Choice of a crystal among crystals of two elements by maximum zone-centre phonon frequency without LO shift

Which of 11 crystals of two elements has a maximum zone-centre phonon frequency without LO shift of 381.1 cm⁻¹, within 20.0 cm⁻¹? The maximum zone-centre phonon frequency without LO shift is calculated with PET-OMat-S in UPET 0.3.1, one candidate at a time. From earlier calculations, the candidates have the following values of mean nearest-neighbour distance:

```
candidate            mean nearest-neighbour distance (Å)
SnP (rock salt)                                     2.80
CuAu (P4/mmm)                                       2.71
TmCd (CsCl type)                                    3.20
CaRh2 (cubic Laves)                                 2.83
Mn7Co (Pmmm)                                        2.49
NaSb (P4/mmm)                                       3.31
CoRh (WC type)                                      2.59
Si3C2 (R-3m)                                        1.95
TaW4 (Fmmm)                                         2.75
BAs (wurtzite)                                      2.08
ZnO (P4_2/mnm)                                      1.97
```

Earlier results for crystals of two elements show that those with a larger mean nearest-neighbour distance mostly have a lower maximum zone-centre phonon frequency without LO shift. This guides the choice among the candidates.

For the first candidate, CoRh, the maximum zone-centre phonon frequency without LO shift comes out as 256.2 cm⁻¹.

Too low, so the search moves to a smaller mean nearest-neighbour distance. The choice is Mn7Co, with 2.49 Å, which gives 267.5 cm⁻¹.

The value is too low. With a smaller mean nearest-neighbour distance of 2.08 Å, BAs is next and gives 691.4 cm⁻¹.

No untried candidate has a mean nearest-neighbour distance between 2.08 Å and 2.49 Å, the range in which the results and the search rule place the wanted crystal. The search therefore stops without a find. Of the crystals computed, Mn7Co came closest, at 267.5 cm⁻¹.